Among 10 crystals of space group Fmmm, one is sought whose longitudinal speed of sound lies within 0.100 km/s of 6.390 km/s. The longitudinal speed of sound is obtained candidate by candidate from MACE-MPA-0 calculations in MACE 0.3.16.

For each candidate, the mean nearest-neighbour distance has already been calculated. The values are as follows.

| candidate | mean nearest-neighbour distance (Å) |
|---|---|
| AgW2 | 2.717 |
| Ba2Hf2S3O3 | 2.435 |
| HfTaSi | 2.672 |
| NiCu3O4 | 1.945 |
| W3Mo2Si10 | 2.608 |
| MnSnBi | 2.903 |
| FeCo7Ni8 | 2.470 |
| Ga2Pd3Pt3 | 2.783 |
| Ta2Al9W | 2.641 |
| NbW2Mo2 | 2.732 |

In earlier results for crystals of space group Fmmm, those with a larger mean nearest-neighbour distance have mostly shown a lower longitudinal speed of sound. The search makes use of this.

NbW2Mo2 is taken first. Its longitudinal speed of sound is 5.938 km/s.

The result falls short of the target. The next candidate is therefore Ta2Al9W, whose mean nearest-neighbour distance is smaller at 2.641 Å, and it yields 6.416 km/s.

As the value meets the target of 6.390 km/s within the tolerance, the search ends with this crystal.